The question is which of 8 crystals of space group P3m1 has a band gap of 1.403 eV, within 0.020 eV. I calculated the band gap for one candidate at a time, with HSE06@PBE in GPAW. Before these calculations, the structures were relaxed with PBE+D3(BJ). The mean atomic mass is already known for each candidate. Here it is:

```
candidate	mean atomic mass (u)
Zr2Hf2Se5S3	85.9
ZnSnS3	56.1
W2Mo2TeS7	76.0
AlGa4In3Se8	80.1
ZrHfSe2S2	82.0
Cd2BrCl3	68.5
AlGa2InSe4	74.6
HfSn3SeS7	69.8
```

The choice was guided by earlier results for crystals of space group P3m1. In those, a higher mean atomic mass mostly came with a smaller band gap.

1. I started with ZrHfSe2S2, which gives 1.302 eV.
2. Too low, so I picked AlGa4In3Se8, whose mean atomic mass is lower at 80.1 u. Its result is 1.296 eV.
3. The rule of thumb doesn't hold for AlGa4In3Se8. Its result moved away from the target, so mean atomic mass is not the whole story. Since the result is below the target, we pick W2Mo2TeS7, with a lower mean atomic mass of 76.0 u. Result: 0.806 eV.
4. With W2Mo2TeS7, the rule of thumb failed. Other factors besides mean atomic mass matter here. The next candidate, HfSn3SeS7, has a lower mean atomic mass of 69.8 u and gives 1.397 eV.

So this is the crystal that meets 1.403 eV.